Calculations with rev-vdW-DF2 in VASP are used to find the biaxial strain in the (0001) plane at which the volume per atom of Ge2Sb2Te5 (P-3m1) is 28.6 Å³, within 0.1 Å³. Within the present scheme, calculations are possible exclusively at -4.5, -3, -1.5 and 0 %.

A first calculation at -1.5 % gives 29.7 Å³.

The current value is too high. It is known that stretching a crystal usually gives it more volume. The search therefore moves to -4.5 %, which yields 28.6 Å³. This value meets the target of 28.6 Å³ within the tolerance, and no further run is needed.